Selecting crystals of space group Cmmm by their band gap

The aim was to find which of 8 crystals of space group Cmmm has a band gap of 2.1 eV, within 0.1 eV. Candidates were calculated one after another using PBEsol in VASP 6.6.1. The crystal structures had been relaxed beforehand with a different method, LDA.

For all candidates, the mean atomic mass is known in advance, as listed below.

```
candidate,mean atomic mass (u)
Ti4Si3Ge,43.54
Ta2O5,63.13
ZrSi3O8,25.29
Sc3GaN4,32.58
TaW,182.39
Sc3InN4,38.21
WMoSi4,65.36
Ta3WC4,96.84
```

Among crystals of space group Cmmm, a higher mean atomic mass mostly goes with a smaller band gap, according to earlier results. We use this to guide the search.

The first candidate was ZrSi3O8, with a band gap of 2.9 eV. Since the value was above the target, we chose a crystal with a higher mean atomic mass. The choice was Ta2O5, at 63.13 u, which gave 2.2 eV. It is therefore the crystal that was looked for. The search required two runs.